**Finding the biaxial strain in the (110) plane at which SiC (zinc blende) reaches a chosen volume per atom**

Calculations with EDIP in LAMMPS 22 Jul 2025 are used to find out which biaxial strain in the (110) plane brings the volume per atom of SiC (zinc blende) to 10.589 Å³, to within 0.020 Å³. Only a fixed set of settings is available for the runs, namely 0, +0.75, +1.5 and +2.25 %.

The search starts at 0 %, where the result is 10.377 Å³. Because stretching a crystal usually gives it more volume, and the value at this point is too low, it makes sense to move to +0.75 %. This run gave 10.491 Å³. Following a straight line through the last two points, the target should be reached at about +1.39 %. At +1.5 %, the closest setting available, the result is 10.603 Å³. This result is close enough to the target of 10.589 Å³, and the search stops after three runs.